We determine the strain along [010] under uniaxial stress for which the uniaxial stress of Al5CoNi3Ru (Amm2) equals 2.857 GPa within 0.600 GPa, and we do so by running PET-OMat-S calculations in UPET 0.3.1. Only the settings -3, -1.5, +1.5 and +3 % are open to us for calculations.

The first run, at -1.5 %, gives -3.099 GPa. The current value is too low, and more stretching needs more tensile stress. The next setting is therefore +1.5 %. It returns 3.042 GPa. The search stops here, with two runs in total, because this value matches 2.857 GPa closely enough.